Adjusting the biaxial strain in the (0001) plane to obtain the required in-plane stress in Al5As3P2 (R3m)

Using CP2K with PBE+D3(BJ), a series of runs is made to locate the biaxial strain in the (0001) plane at which the in-plane stress of Al5As3P2 (R3m) matches -1.940 GPa to within 0.200 GPa. Only the settings -1, -0.5, +0.5 and +1 % are available for these runs.

At +1 %, the starting point, the result is 1.689 GPa. It is known that more stretching needs more tensile stress. With the present value too high, the search therefore moves to +0.5 %, which returns 0.856 GPa. The last two points, joined by a straight line, meet the target at around -1.18 %. Taking the nearest available setting, -1 %, the result is -1.803 GPa. This falls within tolerance, so the search is complete after three runs.